### Which pressure gives the wanted volume per atom for Na3InF6 (Fm-3m)

To find the pressure that gives Na3InF6 (Fm-3m) a volume per atom of 12.0 Å³ (within 0.2 Å³), I ran MACE with MACE-MPA-0+D3(BJ) at several settings. The calculations can only be done at 0, 5, 10 and 20 GPa, so those are the values to pick from.

I started at 0 GPa. That gave 15.5 Å³. The value is too high. From physics, pressure lowers the volume per atom. So the next run uses 10 GPa. The result is 13.1 Å³. The step helped but fell short. So I went further, to 20 GPa. That gave 12.0 Å³. This lies within the tolerance of the target. The search took three runs.

All runs are in the table below, first to last.

```
pressure (GPa)  volume per atom (Å³)
0                               15.5
10                              13.1
20                              12.0
```